To find the share of P replaced by Sb at which GaIn3P4 (P-43m) has a transverse speed of sound of 1.959 km/s (within 0.030 km/s), calculations were run with PET-MAD-S 1.6 using UPET 0.3.1. Calculations exist at 25, 50, 75 and 100 %. Settings in between were not run.

A first run is made at 25 %. It gives 2.482 km/s.

The first run used a setting at one end of the available range, and its value came out too high. Only settings on one side of it remain, so the next run uses 75 %. It gives 2.079 km/s.

Following a straight line through the two most recent runs, the target would be met at roughly 90 %. At 100 %, the nearest setting, the result is 1.967 km/s.

This is within the tolerance, and the search ends after three runs.